## The biaxial strain in the (100) plane at which PdPtSiGe (P2_1/m) reaches a target density

To find the biaxial strain in the (100) plane giving PdPtSiGe (P2_1/m) a density of 10.203 g/cm³ (tolerance 0.010 g/cm³), a series of optB88-vdW calculations was carried out in CP2K. The settings open to calculation are limited to -1, -0.5, 0, +0.5 and +1 %.

The initial calculation, at +0.5 %, returns 10.107 g/cm³. At this stage the result is too low. It is known that stretching a crystal usually lowers its density, so the search moved to 0 %, which gave 10.156 g/cm³.

A straight line through the last two runs reaches the target at about -0.48 %. The nearest available setting is -0.5 %, which gives 10.204 g/cm³. That is close enough to the target of 10.203 g/cm³, and the search stops after three runs.